Among 11 crystals that contain silicon, a crystal with a formation energy of -0.482 eV/atom, within 0.050 eV/atom, was sought. Candidates were calculated one after another using PBE in CP2K.

For each candidate, volume per atom was available from earlier calculations and is shown here.

```
candidate        volume per atom (Å³)
Si4PbC5 (I-4m2)                 11.92
SnSiO4 (I-4m2)                  11.60
ZrSi (Cmcm)                     17.70
Si3As4 (P6_3/m)                 25.63
Si5Ge3C4 (P3m1)                 14.63
Si5Pb3 (P3m1)                   27.36
Ti2Si3Ge (C222)                 14.78
ZrVSiN (R3m)                    13.65
Ni3PtSiGe3 (Pm)                 14.30
HfSi4GeN8 (I-4)                 10.93
ZrSi3Ge3C (R3m)                 19.08
```

Candidates were picked using a trend seen in earlier results for crystals that contain silicon, where those with a larger volume per atom mostly showed a higher formation energy. Starting with ZrVSiN, the result was -0.829 eV/atom. The result was below the target, so the next candidate had a larger volume per atom. This was Ti2Si3Ge (14.78 Å³), which gave -0.483 eV/atom. This crystal was within the tolerance of the target, and the search ended after two runs.